The question is which share of Sn replaced by Si brings the density of Ge11Sn5 (Pm) to 4.782 g/cm³, with a tolerance of 0.040 g/cm³. It is answered with r2SCAN calculations in GPAW. No runs can be made at settings other than 0, 40, 60, 80 and 100 %.

The initial run is at 100 %. It gives 4.445 g/cm³.

Starting from an extreme setting gave a value that is too low. That leaves settings on one side only, and the next run, with 60 %, gives 4.908 g/cm³.

From a straight line through the two latest points, the target lies at about 71 %. At 80 %, the nearest setting, the result is 4.690 g/cm³.

The search ends without a setting inside the tolerance. Of the two neighbours 60 % and 80 %, which bracket 4.782 g/cm³, the closer result comes from 80 %, with 4.690 g/cm³. Interpolating linearly between them gives about 72 %.

The table below lists all runs described above in the order they were performed.

| share replaced (%) | density (g/cm³) |
|---|---|
| 100 | 4.445 |
| 60 | 4.908 |
| 80 | 4.690 |